Sought here is the strain along [0001] under uniaxial stress at which Rh (hcp) attains a uniaxial stress of 1.655 GPa, within 0.300 GPa, as calculated with PBE in SIESTA. Calculations can only be run at -1, -0.5, +0.5 and +1 %.

The first run, at -0.5 %, gives -1.753 GPa. So far the value is too low. Since more stretching needs more tensile stress, the next setting lies on the side that corrects this, and +0.5 % gives 1.733 GPa. This lies within the tolerance, and the search ends here.